At which biaxial strain in the (001) plane does the density of Fe (bcc) reach 7.96 g/cm³, within 0.02 g/cm³? We answer this with PBE calculations in GPAW 26.7.0. The calculations can be set up for the following settings and no others: -3, -1.5, 0, +1.5 and +3 %.

The first run, at 0 %, gives 8.10 g/cm³. The value so far is too high. Since stretching a crystal usually lowers its density, the next run uses +3 %. It gives 7.86 g/cm³. A straight line through the last two runs reaches the target at about +1.8 %. The nearest available setting is +1.5 %, which gives 7.97 g/cm³. This falls within the tolerance. The search is complete after three runs.

The table gives each of these runs in the order in which they were carried out.

| strain (%) | density (g/cm³) |
|---|---|
| 0 | 8.10 |
| 3 | 7.86 |
| 1.5 | 7.97 |